Which of 9 crystals of space group Amm2 that contain fluorine has a formation energy of −2.282 eV/atom, within 0.080 eV/atom? The formation energy is calculated with PBEsol in GPAW, one candidate at a time. From earlier calculations, the volume per atom is available for every candidate. These values are tabulated below.

```
candidate,volume per atom (Å³)
Sr3CaHF7,15.319
NbS2F,23.805
Sr3MgHF7,14.493
NbTlF8,13.759
NbSe2F,26.426
BaSrPb2HF7,17.258
TaTlF8,13.738
NbO2F,14.889
BaPb3HF7,17.553
```

In earlier results for crystals of space group Amm2 that contain fluorine, the formation energy is mostly higher where the volume per atom is larger. This was taken as a guide for the search among crystals of space group Amm2 that contain fluorine. The first candidate is Sr3CaHF7. Its formation energy comes out as −3.508 eV/atom. Too low. Next is NbS2F, whose volume per atom is larger (23.805 Å³). Result: −1.293 eV/atom. Above target, hence a candidate with a smaller volume per atom: BaPb3HF7 (volume per atom 17.553 Å³) gives −2.323 eV/atom. This crystal is the one sought, and the search ends here.